Among 13 crystals that contain scandium, we looked for a formation energy of -1.99 eV/atom, within 0.10 eV/atom. The formation energy was computed with PBEsol in VASP for one candidate at a time. Earlier calculations give the mean nearest-neighbour distance of every candidate. These values are listed below.

```
candidate     structure  mean nearest-neighbour distance (Å)
ScOs2          P6_3/mmc                                 2.68
MgSc          CsCl type                                 3.09
Sc2TaNbO8            C2                                 1.94
ScGaAs2            R-3m                                 2.68
ScPdAs     half-Heusler                                 2.62
Sc5Al2N7           C2/m                                 2.14
ScHfB4             Immm                                 2.04
La2ScNiO6        P4/mmm                                 2.07
LaScAl2N4          R-3m                                 2.18
YScGe            I4/mmm                                 2.92
ScBS3              R-3c                                 1.96
KScHf2Se6          Amm2                                 2.67
ScPb3Se4          Pm-3m                                 2.98
```

Among crystals that contain scandium, a larger mean nearest-neighbour distance mostly goes with a higher formation energy, according to earlier results. This trend guided the search.

ScHfB4 was calculated first. It gives -1.01 eV/atom.

To lower the result, we chose Sc2TaNbO8, whose mean nearest-neighbour distance is smaller (1.94 Å). This gives -3.21 eV/atom.

A straight line through the last two results points to a mean nearest-neighbour distance near 2.00 Å. The nearest candidate left is ScBS3 (1.96 Å), and it gives -1.09 eV/atom.

The search ends here with no result. The mean nearest-neighbour distance sought lies between 1.94 Å and 1.96 Å, as follows from the computed values and the search rule. None of the uncomputed candidates falls in this window. The closest result remains that of ScBS3, at -1.09 eV/atom, against a target of -1.99 eV/atom.